At which strain along [001] under uniaxial stress does the uniaxial stress of Ni2Pd3PtSi3 (Amm2) reach -1.754 GPa, within 0.300 GPa? Calculations with PBEsol in VASP 6.6.1 answer this. Runs are possible only at -2, -1, +1 and +2 %.

We start at -2 %. The result is -3.056 GPa.

The current value is too low. The next setting follows from physics, because more stretching needs more tensile stress. We choose -1 %. It yields -1.585 GPa.

This falls within the tolerance of the target value, -1.754 GPa. The search ends after two runs.

An interpolation between the runs puts exactly -1.754 GPa at roughly -1.11 %.